Searching crystals of space group I4/mmm for a target mean nearest-neighbour distance

For 15 crystals of space group I4/mmm, a mean nearest-neighbour distance of 2.5180 Å is sought, within 0.0400 Å. One candidate at a time is calculated, using PBE in CP2K.

The table below gives the known mean atomic mass of every candidate.

```
candidate,mean atomic mass (u)
Re2Pb,193
Ge3Se2S,68
LuNi2Ge2,88
Y2TeO2,67
LaScSn,101
Na2SrTa2Te7,116
Zr2Zn,83
Pb5Te4S,158
ZnRe2,146
RbAgS,75
La3Te2S,117
HfCo2Si2,71
Sc2SO2,31
Nb2V3C5,40
YSc2N3,37
```

Among crystals of space group I4/mmm, a higher mean atomic mass has mostly been found together with a larger mean nearest-neighbour distance. The choice of candidates is guided by this. For Ge3Se2S, taken first, a mean nearest-neighbour distance of 2.7558 Å is found. Too high a value is found. Next comes Sc2SO2, whose mean atomic mass is lower, at 31 u. The result is 2.2684 Å. A linear estimate points to a mean atomic mass of about 50 u. Among the remaining crystals, Nb2V3C5 is closest (40 u). For it, 2.1074 Å is found. The result for Nb2V3C5 moved away from the target. This goes against the rule of thumb. So the mean atomic mass is not all that counts. The search is continued. Since the result falls short of the target, the search turns to Y2TeO2, whose mean atomic mass is higher, at 67 u. Its result is 2.4917 Å. This crystal meets the requirement. The search is finished after four runs.